Which of 8 crystals of space group P-4m2 has a band gap of 0.4 eV, within 0.1 eV? To answer this, the band gap is calculated candidate by candidate at the PBE level using FLEUR MaX-R8.1. The geometries used here were obtained from earlier relaxations with PBEsol.

Known values of the mean atomic mass for all candidates are summarised as follows.

<table>
<tr><th>candidate</th><th>mean atomic mass (u)</th></tr>
<tr><td>TaNbC2</td><td>74.5</td></tr>
<tr><td>CdHgS2</td><td>94.3</td></tr>
<tr><td>GaInN2</td><td>53.1</td></tr>
<tr><td>CaZnO2</td><td>34.4</td></tr>
<tr><td>HfTiO4</td><td>48.4</td></tr>
<tr><td>ScZnTlC2</td><td>67.7</td></tr>
<tr><td>TiSi3C4</td><td>22.5</td></tr>
<tr><td>AlBiSb2</td><td>119.9</td></tr>
</table>

In the case of crystals of space group P-4m2, earlier work shows that a higher mean atomic mass is largely associated with a smaller band gap, and the search is steered accordingly.

The initial calculation, for HfTiO4, returns a band gap of 2.4 eV.

With the value too high, a higher mean atomic mass is sought, and CdHgS2 (94.3 u) is selected. It returns 0.3 eV.

This crystal therefore meets the criterion of 0.4 eV, and the search concludes after two runs.